**Finding the strain along [001] under uniaxial stress that gives Li2O (antifluorite) a chosen minimum direct gap**

At which strain along [001] under uniaxial stress does the minimum direct gap of Li2O (antifluorite) reach 5.03 eV, within 0.02 eV? Calculations with PBEsol in Quantum ESPRESSO 7.5 answer this. Calculations are available only at the following settings: 0, +1.5, +3 and +4.5 %.

A first run at 0 % yields 5.36 eV. Since the first run already sat at one end of the range of settings and its value was too high, the remaining candidates all lie on one side of it. Of these, +1.5 % comes next, and it gives 5.25 eV.

From a straight line through the two most recent results, the target lies at about +4.5 %. So the next run is at +4.5 %, the nearest available setting. It gives 5.03 eV. That is close enough to 5.03 eV, and the search stops after three runs.